### Which of the crystals that contain titanium has the maximum zone-centre phonon frequency without LO shift we want

The question is which of 11 crystals that contain titanium has a maximum zone-centre phonon frequency without LO shift of 1699 cm⁻¹, within 20 cm⁻¹. I calculated the maximum zone-centre phonon frequency without LO shift for one candidate at a time, with PET-OMat-S in UPET 0.3.1. Here is the volume per atom of each candidate, taken from earlier calculations.

| candidate | structure | volume per atom (Å³) |
|---|---|---|
| Ti3WO8 | C2/m | 11.1 |
| Hf3Ti4TaSi8 | Pm | 15.8 |
| HfTi2TaSi4 | Pmmm | 15.8 |
| TiSiC2 | Pm | 11.9 |
| Ti4AlInC2 | P-6m2 | 14.6 |
| HfTiC | R3m | 14.8 |
| Ti2Ta3C5 | C2/m | 10.9 |
| TiCrH | Amm2 | 10.1 |
| TiNb3Al4Ru8 | R-3m | 14.7 |
| Sr2TiMnO6 | P4/mmm | 12.0 |
| TiTaAl4 | Amm2 | 16.0 |

Earlier results for crystals that contain titanium show that those with a larger volume per atom mostly have a lower maximum zone-centre phonon frequency without LO shift. I used that to choose among the candidates.

The search began with Ti4AlInC2. That gives 639 cm⁻¹.

Too low, so I picked TiCrH, whose volume per atom is smaller at 10.1 Å³. Its result is 1711 cm⁻¹.

So this is the crystal that meets 1699 cm⁻¹.